Determination of the strain along [010] under uniaxial stress that sets the volume per atom of Al2In4AsPN4 (Cm)

At which strain along [010] under uniaxial stress does the volume per atom of Al2In4AsPN4 (Cm) come to 17.238 Å³, to within 0.010 Å³? Calculations with r2SCAN in VASP are used to find out. Settings other than 0, +1, +2 and +3 % cannot be run.

At 0 %, the calculated value is 17.199 Å³.

Given that the present value is too low and that stretching a crystal usually gives it more volume, the appropriate next setting is +1 %. It gives 17.269 Å³.

Of the available settings, 0 % and +1 % are neighbours whose results lie on either side of the target of 17.238 Å³, both outside the tolerance. +1 % gives the closest value, 17.269 Å³. The target would be reached at about +0.6 % on a straight line between the two results.